Question: at what pressure does the band gap of MgO (P6_3/mmc) reach 3.54 eV, within 0.02 eV? I answered this with PBEsol calculations in the unnamed plane-wave code. There are no runs outside -1, 0, 0.3, 0.7, 3, 5, 7.5 and 10 GPa, so intermediate settings cannot be checked.

At 0 GPa the result is 3.27 eV. Too low. With a single point the direction is unknown, so a second run at 5 GPa: 3.45 eV.

A straight line through the last two runs hits the target at about 7.50 GPa. The nearest available setting is 7.5 GPa, which gives 3.53 eV. This meets the target within the tolerance. Total: three runs.